Which of 12 crystals that contain gallium has a band gap of 1.67 eV, within 0.08 eV? To find out, the band gap is calculated with r2SCAN in VASP for one candidate at a time. The structures used here are those obtained from a preceding relaxation with PBE. As a guide, the known mean atomic mass of each candidate is collected in the table that follows.

```
candidate	structure	mean atomic mass (u)
AlGa2N3	Cm	34.7
GaFeBi2O6	R3	64.0
Al2Ga2As3N	Cm	54.0
AlGaSbAs	Pmm2	73.3
LaLuCrGa6	F-43m	87.1
Al3GaP4	P6_3mc	34.3
GaInSbAs	R3m	95.3
GaAlSb2	P3m1	85.1
GaIn3N4	P6_3mc	58.8
ScGaN2	C2	35.7
Y2AlGaIn2N6	Pm	49.0
Mn6GaCdC2	P4/mmm	53.6
```

For crystals that contain gallium, earlier results link a higher mean atomic mass to a smaller band gap in most cases. The choice of the next candidate follows this rule.

We begin with AlGaSbAs, which gives 0.39 eV.

The result lies below the target. The next candidate therefore has a lower mean atomic mass, namely Y2AlGaIn2N6 at 49.0 u, and gives 1.71 eV.

Since this falls within the tolerance, the search is complete and this crystal is the answer.